For TiV2 (cubic Laves), the strain along [111] under uniaxial stress is sought at which the uniaxial stress equals -0.923 GPa, with a tolerance of 0.090 GPa. The values are obtained from calculations with r2SCAN in VASP. Calculations can be performed only at the following settings: -1.5, -0.75, +0.75 and +1.5 %.

The first run, at -0.75 %, gives 0.552 GPa. As the value is too high and the direction of change is not yet known, a second run at +1.5 % is performed, with a result of -0.870 GPa. The value falls within the accepted tolerance, which brings the search to an end after two runs.